Finding a crystal with the required elastic constant C33 among crystals of space group R-3m

Find which of 11 crystals of space group R-3m has an elastic constant C33 within 10 GPa of 203 GPa. Each candidate is calculated in turn, using SevenNet-l3i5 in SevenNet.

The following table lists the volume per atom for each candidate, taken from earlier calculations.

```
candidate  volume per atom (Å³)
Ta5Al2C3                  13.86
Hf3TiC4                   11.98
Ca4ZnO5                   13.28
ZnPbSe2                   24.23
ZnPbS2                    21.40
ZrW3C4                    11.07
ZnPbTe2                   29.39
Zr5Al2C3                  16.68
Ir3Sn2S2                  18.53
LaTaS2O2                  17.89
FeNi2Pt                   12.50
```

In earlier results for crystals of space group R-3m, the volume per atom and elastic constant C33 mostly move in opposite directions, a larger volume per atom going with a lower elastic constant C33. This shapes the choice.

The calculation for Ir3Sn2S2, taken first, gives 154 GPa. Since the value falls short of the target, we choose a smaller volume per atom: Zr5Al2C3 (16.68 Å³), which gives 198 GPa. That matches the target within the tolerance, and the search is complete after two runs.